Target: a volume per atom of 29.8 Å³ ± 0.1 Å³ for GaInTeSe (P-3m1), by adjusting the biaxial strain in the (0001) plane. Calculations: PBE+D3(BJ), GPAW. Runs are only possible at the settings -1, 0, +1 and +2 %.

The search begins at +2 %, with a result of 30.2 Å³. The value so far is too high. Since stretching a crystal usually gives it more volume, the next setting is +1 %, which gives 29.8 Å³. That is close enough to the target of 29.8 Å³, and no further runs are needed.